Dependence of the shortest interatomic distance of Co2Si (Pnma) on pressure

The pressure is sought at which Co2Si (Pnma) has a shortest interatomic distance of 2.269 Å, with a tolerance of 0.002 Å. Calculations with PBE in the unnamed code decide the question. Only the settings 0, 1.8, 4.2, 9 and 18 GPa can be computed.

The first run, at 1.8 GPa, gives 2.287 Å.

The current result is too high, and pressure usually brings the atoms closer together. The search therefore moves to 9 GPa. Result: 2.270 Å.

The result lies within the tolerance, so the search ends here.